The Young's modulus across crystals of space group P3m1 that contain sulfur: finding a match to a target

Among 10 crystals of space group P3m1 that contain sulfur, we look for one with a Young's modulus of 42.88 GPa, within 0.80 GPa. Each candidate is calculated in turn, using SevenNet-l3i5 in SevenNet.

For reference, the table below lists the volume per atom of every candidate, taken from earlier calculations.

| candidate | volume per atom (Å³) |
|---|---|
| Mg2Cd2SeS3 | 25.53 |
| La2HSeSF | 19.84 |
| Hg4SeS3 | 28.04 |
| Mn4SeS3 | 23.41 |
| Mg3Cd3SeS5 | 25.29 |
| Mg4MnS5 | 22.81 |
| Zn3TeSeS | 24.45 |
| Mg2Zn2SeS3 | 22.56 |
| Mg2Hg2SeS3 | 25.99 |
| Hg3SeS2 | 28.32 |

In earlier results for crystals of space group P3m1 that contain sulfur, candidates with a larger volume per atom have mostly had a lower Young's modulus, which points the search in a useful direction.

We calculate La2HSeSF first and obtain 96.32 GPa. The value exceeds the target, so we turn to a crystal with a larger volume per atom. For Hg4SeS3, at 28.04 Å³, the result is 35.30 GPa. To bring the value up, we pick Mg2Hg2SeS3, whose volume per atom of 25.99 Å³ is smaller. This yields 42.77 GPa. This is the crystal we were looking for, and the search ends here.